### Finding the pressure that gives Mg2Zn3O5 (R3m) the desired mean nearest-neighbour distance

The aim here is to find the pressure at which the mean nearest-neighbour distance of Mg2Zn3O5 (R3m) reaches 1.960 Å within 0.001 Å, using rigid-ion Morse calculations in LAMMPS. Runs are available at 0, 1.5, 3 and 4.5 GPa and at no other settings, which means the setting in question can only be one of these.

A first calculation at 0 GPa yields 1.966 Å.

It is known that pressure usually brings the atoms closer together. With the current value too high, this pointed the search toward 1.5 GPa, and the run there gave 1.960 Å.

This lies within the tolerance, so the search ends here after two runs.